Which of these 13 films that contain magnesium has a surface energy of 0.51 J/m², within 0.04 J/m²? We find out by calculating one candidate after another with EAM in LAMMPS. From earlier calculations, the mean nearest-neighbour distance of each candidate is already known:

| candidate | crystal structure | film | mean nearest-neighbour distance (Å) |
|---|---|---|---|
| MgPb2(11-20) | P-6m2 | 6.9 Å | 3.241 |
| MgZr3(111) | Cu3Au type | 7.7 Å | 3.098 |
| MgAl(11-20) | R-3m | 9.2 Å | 2.885 |
| MgZr(11-20) | R-3m | 9.1 Å | 2.994 |
| MgPb(001) | C2/m | 21.4 Å | 3.222 |
| Mg2Ag5(001) | C2/m | 6.6 Å | 2.784 |
| Mg5Pb(10-10) | P-62m | 9.6 Å | 3.189 |
| MgAg2(110) | C2/m | 5.9 Å | 2.822 |
| MgPd2Pt5(100) | I4/mmm | 5.8 Å | 2.684 |
| MgAl2(010) | Cmmm | 18.9 Å | 2.876 |
| Mg5Au(10-10) | R32 | 4.6 Å | 2.962 |
| MgPb3(11-20) | P-6m2 | 7.0 Å | 3.263 |
| MgAg3(111) | Cu3Au type | 4.7 Å | 2.807 |

In earlier results for films that contain magnesium, mean nearest-neighbour distance and surface energy mostly move in opposite directions: a larger mean nearest-neighbour distance, a lower surface energy. That tells us where to look.

1. We start with Mg2Ag5(001), which gives 0.91 J/m².
2. Too high, so we go to a larger mean nearest-neighbour distance: Mg5Au(10-10) (2.962 Å), which gives 0.56 J/m².
3. On a straight line through the last two points, the target needs a mean nearest-neighbour distance of roughly 2.987 Å. Nearest among those left: MgZr(11-20), at 2.994 Å. It gives 1.42 J/m².
4. The rule of thumb fails for MgZr(11-20): its result moves away from the target. The mean nearest-neighbour distance is not the whole story, and we keep going. Since that is too high, we pick a crystal with a larger mean nearest-neighbour distance, namely MgPb3(11-20) at 3.263 Å. It gives 0.43 J/m².
5. Linear estimate from the last two results: a mean nearest-neighbour distance of about 3.241 Å. The closest remaining candidate is MgPb2(11-20) (3.241 Å). Result: 0.44 J/m².
6. Too low. So next a crystal with a smaller mean nearest-neighbour distance: MgPb(001), whose mean nearest-neighbour distance is 3.222 Å. It gives 0.54 J/m².

That settles it. This crystal is the one looked for.